## Identifying a crystal with a specified formation energy among crystals of space group R3m that contain nitrogen

The formation energy of 12 crystals of space group R3m that contain nitrogen is calculated one candidate after another with MACE-MPA-0 in MACE, until one is within 0.0400 eV/atom of -0.7307 eV/atom. The table below lists the volume per atom of each candidate, taken from earlier calculations.

```
candidate	volume per atom (Å³)
ZrAlCN	11.12
InAlN2	13.08
AlGa4N5	11.47
Al4AsP2N	18.67
Ga5AsP3N	19.49
B5As2P2N	11.52
YSc2AlN4	11.51
B4As2PN	11.52
In4SbP2N	25.76
TiVCN	9.26
In5P3N2	21.93
Al3In2As3N2	20.11
```

Among crystals of space group R3m that contain nitrogen, a larger volume per atom has mostly gone together with a higher formation energy in earlier results, and the choice was made accordingly.

The first calculation is for InAlN2 and gives -0.5951 eV/atom. The result is too high, so a crystal with a smaller volume per atom is chosen next: B5As2P2N, with 11.52 Å³. It gives -0.0862 eV/atom. The result for B5As2P2N moved away from the target, against the rule of thumb. The volume per atom therefore does not determine the result alone. Since the value is too high, the next candidate should have a smaller volume per atom. TiVCN (9.26 Å³) is chosen and gives -1.0668 eV/atom. A straight line through the last two results puts the target at a volume per atom of about 10.03 Å³. Of the crystals left, ZrAlCN comes nearest, at 11.12 Å³, and gives -0.7700 eV/atom. This is the crystal being searched for, and the search ends after four runs.